# Finding the pressure at which BaClF (half-Heusler) reaches a target density

We look for the pressure at which BaClF (half-Heusler) has a density of 4.305 g/cm³. A difference of 0.030 g/cm³ is allowed. The runs use LDA in GPAW 26.7.0. Only a fixed set of settings can be used. These are 0, 2, 4 and 8 GPa.

We start at 0 GPa. The result is 4.198 g/cm³. The last run gives a value that is too low. The next setting follows from the fact that pressure raises the density. It is 4 GPa, and it gives 4.513 g/cm³.

A straight line through the last two runs reaches the target at about 1.4 GPa. The nearest available setting is 2 GPa. It gives 4.365 g/cm³. No setting meets the target. The target of 4.305 g/cm³ lies between the results for 0 GPa and 2 GPa, which are neighbours. Neither result is within the tolerance. The closest is 2 GPa, with 4.365 g/cm³. A straight line between the two results reaches 4.305 g/cm³ at about 1.3 GPa.